Exercise: at which pressure does the band gap of GeO2 (rutile) reach 1.956 eV, within 0.040 eV? We answer this with calculations using WC in FLEUR. Before these calculations, the structures had been relaxed with PBEsol. Calculations are available only at 0, 4, 8 and 16 GPa.

Start with 16 GPa. The calculation returns 2.314 eV. The first run used a setting at one end of the range, and its value is too high. Only settings on one side remain. The next run uses 8 GPa. It gives 1.940 eV. That is within the tolerance, and no further run is needed.